For ZnSiN2 (P3m1), the strain along [0001] under uniaxial stress is sought that gives a volume per atom of 10.58 Å³, with a tolerance of 0.01 Å³. All runs use PBEsol in VASP. No setting other than -1, 0, +1 and +2 % can be used in the runs.

At 0 % the first result is 10.45 Å³.

The current result is too low. It is known that stretching a crystal usually gives it more volume, so the search moves to +2 %, where the value is 10.58 Å³. With this result inside the tolerance, the search is concluded.